## Matching a required density within crystals of space group P-4m2

The density is to be calculated, candidate by candidate, for 10 crystals of space group P-4m2 until one matches 6.138 g/cm³ within 0.200 g/cm³. All runs use AM05 in VASP.

For all candidates, the mean atomic mass is available beforehand:

<table>
<tr><th>candidate</th><th>mean atomic mass (u)</th></tr>
<tr><td>Ti2Pt2SiGe</td><td>97.8</td></tr>
<tr><td>NaYCdN2</td><td>50.5</td></tr>
<tr><td>HfSiC2</td><td>57.6</td></tr>
<tr><td>RbYCdN2</td><td>63.0</td></tr>
<tr><td>NaLi2AgSe2</td><td>50.4</td></tr>
<tr><td>LuTaO4</td><td>70.0</td></tr>
<tr><td>CaHfNi2C2</td><td>60.0</td></tr>
<tr><td>Si2GeC</td><td>35.2</td></tr>
<tr><td>GaBP2</td><td>35.6</td></tr>
<tr><td>Ga3CuP2Te2</td><td>73.7</td></tr>
</table>

For crystals of space group P-4m2, a higher density has mostly been found together with a higher mean atomic mass, and the selection relies on this. First, GaBP2 is calculated, yielding 3.824 g/cm³. Too low: the next candidate needs a higher mean atomic mass. HfSiC2, at 57.6 u, yields 7.421 g/cm³. A linear estimate from the last two results places the target near a mean atomic mass of 49.8 u. The closest remaining candidate, NaLi2AgSe2 at 50.4 u, yields 4.014 g/cm³. A straight line through the last two results puts the target at a mean atomic mass of about 54.9 u. Of the remaining candidates, NaYCdN2 comes nearest (50.5 u) and gives 4.219 g/cm³. The search ends without a match. The results so far and the guiding rule place the wanted crystal at a mean atomic mass between 50.5 u and 57.6 u, yet no untried candidate lies in that interval. The closest result, 7.421 g/cm³, belongs to HfSiC2.